Searching films with (100) faces for a chosen ionisation energy

Among 13 films with (100) faces, which has an ionisation energy of 8.458 eV? We accept a deviation of 0.200 eV. The ionisation energy comes from PBE calculations in Quantum ESPRESSO 7.5, one candidate at a time.

The table below shows the band gap of each candidate, as found in earlier calculations.

```json
[
  {"candidate": "HfGeO4(100)", "crystal structure": "Cmmm", "film": "16.5 Å", "band gap (eV)": 0.954},
  {"candidate": "CdPb2As2(100)", "crystal structure": "Cmc2_1", "film": "9.0 Å", "band gap (eV)": 0.371},
  {"candidate": "InCu3O2(100)", "crystal structure": "P2", "film": "4.6 Å", "band gap (eV)": 0.858},
  {"candidate": "ZnCdTe2(100)", "crystal structure": "Pmn2_1", "film": "9.0 Å", "band gap (eV)": 1.729},
  {"candidate": "TiSiO4(100)", "crystal structure": "Pmn2_1", "film": "4.2 Å", "band gap (eV)": 0.543},
  {"candidate": "LuYV2O8(100)", "crystal structure": "I-4m2", "film": "3.6 Å", "band gap (eV)": 3.257},
  {"candidate": "Ga4AsP2N(100)", "crystal structure": "–", "film": "8 Å, N at the surface", "band gap (eV)": 1.329},
  {"candidate": "Pb5Se2S3(100)", "crystal structure": "Imm2", "film": "4.3 Å", "band gap (eV)": 1.675},
  {"candidate": "GeO2(100)", "crystal structure": "rutile", "film": "4.5 Å", "band gap (eV)": 2.460},
  {"candidate": "Rb2S3(100)", "crystal structure": "Cmc2_1", "film": "3.8 Å", "band gap (eV)": 1.557},
  {"candidate": "MgGeN2(100)", "crystal structure": "Pna2_1", "film": "5.6 Å", "band gap (eV)": 1.449},
  {"candidate": "AlPO4(100)", "crystal structure": "I-4", "film": "7.6 Å", "band gap (eV)": 3.677},
  {"candidate": "In5As4P(100)", "crystal structure": "I-4m2", "film": "6.5 Å", "band gap (eV)": 0.549}
]
```

In films with (100) faces, a larger band gap tends to come with a higher ionisation energy. Earlier results show this, and it steers the next pick.

Pb5Se2S3(100) is tried first. Its ionisation energy is 4.754 eV.

That is too low. So we take a crystal with a larger band gap: AlPO4(100), at 3.677 eV. It gives 8.379 eV.

This is the crystal we looked for.